The target is a Debye temperature of 227 K, within 10 K. The candidates are 12 crystals of space group P-3m1. Each run uses MACE-MPA-0 in MACE on one candidate. Earlier calculations give the mean nearest-neighbour distance for every candidate. They are listed below.

```
candidate   mean nearest-neighbour distance (Å)
HfCrN2                                    2.183
SrCd2P2                                   2.760
BaSr2Nb3O9                                2.208
LaTiAl2O6                                 1.943
Ba2SrNb3O9                                2.230
TaAlN2                                    2.090
MgCdSe2                                   2.805
Ti2MoN3                                   2.115
ScIn3O6                                   2.145
YGa2N3                                    2.219
YInCu2O4                                  1.953
TiTa2SiC2                                 2.272
```

Within crystals of space group P-3m1, the Debye temperature is mostly lower where the mean nearest-neighbour distance is larger. This rule from earlier results directs the search.

The search starts with BaSr2Nb3O9. The result is 490 K. Too high a value calls for a larger mean nearest-neighbour distance. The next candidate is MgCdSe2, at 2.805 Å. The result is 223 K. The result matches the target of 227 K within the tolerance. The search ends with this crystal.